**Which pressure gives AlAg (Cmmm) the wanted Fermi velocity**

Calculations with r2SCAN in VASP 6.6.1 determine at which pressure the Fermi velocity of AlAg (Cmmm) reaches 10.860 ×10⁵ m/s, to within 0.030 ×10⁵ m/s. Only the settings 0, 2.5, 5 and 10 GPa can be computed.

Starting at 0 GPa, the value is 10.943 ×10⁵ m/s.

The opening run, at an extreme setting, gave too high a value. That leaves settings on a single side. Next is 2.5 GPa, with a result of 10.813 ×10⁵ m/s.

The settings 0 GPa and 2.5 GPa are neighbours, and the target of 10.860 ×10⁵ m/s falls between their results. Neither is within tolerance. The best available is 2.5 GPa, with 10.813 ×10⁵ m/s. Interpolation between the two suggests about 1.6 GPa.